At which share of Br replaced by I does the mean nearest-neighbour distance of CsPbBr3 (cubic perovskite) reach 3.426 Å, within 0.010 Å? I answer this question with r2SCAN calculations in the unnamed plane-wave code. For this question, I am limited to 0, 16.7, 66.7, 83.3 and 100 %.

I start with a run at 16.7 % and obtain 3.236 Å. Since the result lies below the target and one run says nothing about the direction, I add a run at 83.3 %, which gives 3.359 Å.

I am moving the right way but have not arrived yet. The next run, at 100 %, gives 3.431 Å. This result lies within the tolerance of the target value, so no further run is needed.

The following table gives all of these runs in the order in which I made them.

| share replaced (%) | mean nearest-neighbour distance (Å) |
|---|---|
| 16.7 | 3.236 |
| 83.3 | 3.359 |
| 100 | 3.431 |